**Searching crystals of space group P4/mmm for a target Debye temperature**

Which of these 11 crystals of space group P4/mmm has a Debye temperature of 209.15 K, within 5.00 K? I calculate the Debye temperature one candidate at a time, with LDA in CP2K.

The mean atomic mass is known in advance for all candidates:

\begin{tabular}{lr}
\hline
candidate & mean atomic mass (u) \\
\hline
Ca3MgO4 & 26.1 \\
GaInS2 & 62.2 \\
Ge2TeSe & 88.0 \\
GeSnTe2 & 111.6 \\
CdSnTeSe & 109.4 \\
GeSnSe2 & 87.3 \\
NiCu2Hg & 96.6 \\
HgGeTeSe & 119.9 \\
SnPb3Te3Se & 150.3 \\
GeSnS2 & 63.9 \\
Cd2Sn2TeSe3 & 103.3 \\
\hline
\end{tabular}

For crystals of space group P4/mmm, I know from earlier results that the Debye temperature is mostly lower when the mean atomic mass is higher. I pick candidates accordingly.

First candidate: HgGeTeSe. Result: 215.62 K. That is above the target. Next is SnPb3Te3Se, with a higher mean atomic mass of 150.3 u. Result: 207.38 K. This crystal fits, which ends the search.